Target: a band gap of 1.50 eV, within 0.10 eV. The candidates are 9 crystals of space group P1. We run PBEsol calculations in VASP, one crystal after another. We already have volumes per atom for all candidates from earlier calculations. They are listed below.

```
candidate,volume per atom (Å³)
AlGaAsN,16.31
Ba3SrSn4O8,18.88
Cs2BiSbO4,23.67
Al5Ga3N8,10.80
Nb4AsP3O16,12.99
Sn6Te3SeS4,27.83
GaInAu2S6,21.97
Cu2HgGeS4,19.85
Mg2WMoH4O10,11.76
```

For crystals of space group P1, earlier results link volume per atom and band gap. As the volume per atom rises, the band gap usually falls. The choice follows that link.

The first candidate is Al5Ga3N8. Its band gap comes out as 3.26 eV. Since the value is too high, we look for a larger volume per atom. Ba3SrSn4O8 has 18.88 Å³. It gives 1.46 eV. This crystal matches the target within the tolerance. The search is done.